Goal: a density of 4.254 g/cm³ for GaP (zinc blende), within 0.020 g/cm³, by choice of pressure. The runs are done with PBEsol in Quantum ESPRESSO 7.5. The calculations can be set up for the following settings and no others: 0, 2, 4 and 8 GPa.

Starting at 4 GPa gives 4.343 g/cm³. The value so far is too high. Since pressure raises the density, the next run uses 2 GPa. It gives 4.255 g/cm³. This falls within the tolerance. The search is complete after two runs.